Among 10 crystals of three elements, we look for one with a refractive index at 193 nm of 1.333 ± 0.060. Candidates are calculated one by one with r2SCAN in VASP 6.6.1. Before these calculations, each structure was relaxed with PBEsol.

Each candidate's band gap, as found in earlier calculations, is given in the table.

| candidate | band gap (eV) |
|---|---|
| TiAlNi6 (Pmm2) | 0.0 |
| Ge4Te3Se (Pm) | 0.3 |
| TiAlRu6 (Pmm2) | 0.0 |
| TiAlAg6 (Pmm2) | 0.0 |
| KHS (Pmc2_1) | 3.5 |
| CuInS2 (I-42d) | 0.4 |
| NaHS (Pmc2_1) | 3.6 |
| LuYO3 (Pnma) | 5.0 |
| TiAlCu6 (Pmm2) | 0.0 |
| LaLuO3 (Pnma) | 4.8 |

For crystals of three elements, a larger band gap has mostly gone with a higher refractive index at 193 nm in earlier results, and the choice follows this.

First candidate: Ge4Te3Se, with 1.418.

To lower the result, the next crystal has a smaller band gap: TiAlNi6, 0.0 eV, giving 1.330.

With this result the target 1.333 is met, and this crystal is the answer.